The minimum direct gap of crystals of three elements compared with a target value

Among 13 crystals of three elements, a crystal with a minimum direct gap of 1.0 eV, within 0.2 eV, is sought. Calculations with mBJ in VASP 6.6.1 are carried out for one candidate after another. Prior to these calculations, all structures were relaxed with r2SCAN. For all candidates, the mean atomic mass is known beforehand. The values are listed below.

| candidate | structure | mean atomic mass (u) |
|---|---|---|
| Si5Ge5Sn2 | Cm | 61.75 |
| In4SiO8 | C2/m | 47.34 |
| Al5Ga3As8 | P1 | 58.97 |
| Mg2SiO4 | Pnma | 20.10 |
| CaWSe4 | I4_1/a | 89.97 |
| Sr3Ta2O8 | R-3m | 57.90 |
| Al3GaO6 | Cm | 24.67 |
| ZrSi3O8 | Immm | 25.29 |
| Ga2In3Sb5 | Cm | 109.27 |
| Ta2Pb3O8 | C2 | 85.50 |
| CaGeO3 | Pnma | 32.14 |
| K2NiF6 | Fm-3m | 27.88 |
| Zr3HfO8 | P-4m2 | 48.35 |

In the earlier results for crystals of three elements, the minimum direct gap was mostly smaller for crystals whose mean atomic mass is higher. This trend guided the order in which candidates were examined. First, Al5Ga3As8 is calculated, giving a minimum direct gap of 2.2 eV. The last value lies above the target. Moving to a higher mean atomic mass, Ta2Pb3O8 (85.50 u) is calculated, and 4.2 eV is obtained. Contrary to the rule of thumb, Ta2Pb3O8 lies further from the target. The mean atomic mass alone therefore does not decide the result, and the search goes on. Since the value is too high, a candidate with a higher mean atomic mass is chosen. Ga2In3Sb5 (109.27 u) gives 0.4 eV. Since the value is too low, a candidate with a lower mean atomic mass is chosen. CaWSe4 (89.97 u) gives 0.9 eV. The target of 1.0 eV is matched within the tolerance by this crystal, and the search was closed after four runs.